Searching crystals that contain indium for a target formation energy

We have 12 crystals that contain indium and want the one whose formation energy is −0.486 eV/atom, within 0.050 eV/atom. Each candidate gets its own PBE calculation in VASP 6.6.1, one after another. Here is the mean nearest-neighbour distance for each candidate, taken from earlier calculations:

| candidate | mean nearest-neighbour distance (Å) |
|---|---|
| Y3In2BN6 (P4mm) | 1.9967 |
| InCuSeS (P3m1) | 2.4315 |
| In7Au4Sn (P-43m) | 2.8975 |
| In2PbO4 (Cc) | 2.1016 |
| AlIn3Sb4 (Cm) | 2.7841 |
| La3InC (Pm-3m) | 2.8389 |
| GaInS3 (R32) | 2.5078 |
| GaIn (I-4m2) | 2.9318 |
| GaIn4N5 (R3m) | 2.1160 |
| GaInAg2S4 (Ama2) | 2.3919 |
| InF3 (ReO3 type) | 2.0965 |
| In5Sb3As2 (R3m) | 2.7653 |

Among earlier results for crystals that contain indium, those with a larger mean nearest-neighbour distance mostly have a higher formation energy, so that is what guides the choice here.

1. The first candidate is GaIn, with a formation energy of 0.096 eV/atom.
2. We're above the target, so we pick In5Sb3As2, whose mean nearest-neighbour distance of 2.7653 Å is smaller. That gives −0.149 eV/atom.
3. A straight line through the last two results puts the target at a mean nearest-neighbour distance of about 2.5363 Å. Among the candidates left, GaInS3 comes nearest with 2.5078 Å, and it gives −0.482 eV/atom.

With that result, close to −0.486 eV/atom, this crystal is the one the search was looking for.